Search for the biaxial strain in the (001) plane that gives AlRu (CsCl type) a target Fermi velocity

At which biaxial strain in the (001) plane does AlRu (CsCl type) have a Fermi velocity of 5.816 ×10⁵ m/s? A deviation of up to 0.008 ×10⁵ m/s is accepted. The search uses PBEsol calculations run in the unnamed plane-wave code. The set of accessible settings is limited to -3, -2, -1 and 0 %.

The search starts at 0 %. The result is 5.696 ×10⁵ m/s. The first run used a setting at one end of the range. Its result was too low. Only settings on one side now remain. The next run uses -1 %. It gives 5.756 ×10⁵ m/s.

By a straight line through the last two points, the target lies near -2.0 %. -2 % is the nearest setting available. It yields 5.813 ×10⁵ m/s. This lies within the tolerance. The search ends after three runs.